Setting the mean nearest-neighbour distance of SiGe (Pmma) through the share of Ge replaced by Sn

Here is the question. At which share of Ge replaced by Sn does the mean nearest-neighbour distance of SiGe (Pmma) reach 2.41 Å, within 0.01 Å? We answer it with PET-OMat-S calculations in UPET 0.3.1. Nothing between the listed points is computed. The available settings are 0, 25, 50, 75 and 100 %.

The search begins at 50 %, which gives 2.47 Å.

Too high. With only one point, the direction is unclear. A second run at 25 % gives 2.44 Å.

From a straight line through the last two runs, the target sits at roughly 0 %. Running at 0 %, the closest option, gives 2.41 Å.

This is close enough to 2.41 Å. We are done, after three runs.

Below is the full list of runs. Each row is one run, in the order it was made.

```
share replaced (%),mean nearest-neighbour distance (Å)
50,2.47
25,2.44
0,2.41
```